The aim is a density of 5.15 g/cm³ (tolerance 0.01 g/cm³) for Mn3TeO6 (R-3), to be reached by varying the biaxial strain in the (0001) plane. Calculations use MACE-MPA-0 in MACE. Runs can be carried out only at -2, -1, 0, +1 and +2 %, with no intermediate settings.

At 0 %, the initial calculation yields 5.06 g/cm³. The value obtained so far is too low. It is known that stretching a crystal usually lowers its density, so the search moves to -1 % and obtains 5.11 g/cm³. Linear estimation from the two latest runs gives about -1.8 %. The nearest available setting is -2 %, which returns 5.15 g/cm³. This lies within the tolerance, and the search ends after three runs.

The complete sequence of runs is given in the table below.

```
strain (%)	density (g/cm³)
0	5.06
-1	5.11
-2	5.15
```